At which biaxial strain in the (001) plane does the band gap of Rb2Pt3S4 (Fmmm) come to 2.310 eV, within 0.004 eV? This was answered with HSE06@PBE calculations in GPAW. The geometries came from an earlier relaxation with PBEsol. Runs were possible only at -3, -2, -1 and 0 %.

Run 1 was made at 0 % and gave 2.396 eV. The search opened at an extreme setting. The value there exceeded the target, so the next run moved inward to -2 %, which yielded 2.338 eV. A straight line through the last two runs reached the target at about -3.0 %. The nearest available setting, -3 %, gave 2.309 eV. As this lay within the tolerance, the search stopped here, having used three runs.